Goal: the biaxial strain in the (010) plane that brings the strain normal to the plane of Si2GeSnO8 (Pm) to -0.793 %, within 0.200 %. Each run is a calculation with rigid-ion Morse in LAMMPS. For reference, the settings that can be run are -2, -1, +1 and +2 %. Values in between cannot be computed directly.

The run at +2 % comes out at -1.753 %. The value so far is too low. Since a crystal that is stretched in a plane usually gets thinner across it, the next run moves to +1 %, which gives -0.897 %. The result is within the tolerance, so no further runs are needed. The search took two runs in total.